Target: a volume per atom of 26.178 Å³ for Mg3Sb2 (P-3m1), within 0.020 Å³. The setting to vary is the strain along [11-20] under uniaxial stress. All runs use r2SCAN in VASP. Settings are fixed in advance. They are -2, -1, 0, +1 and +2 %, and runs are possible at these only.

The first run is at +1 %. It gives 26.267 Å³.
So far the result is too high. Since stretching a crystal usually gives it more volume, the search moves to -1 %. That run gives 26.081 Å³.
A linear estimate from the last two runs points to about 0.0 %. The closest setting that can be used is 0 %. The result there is 26.172 Å³.
The result meets the target of 26.178 Å³ within the tolerance. The search stops after three runs.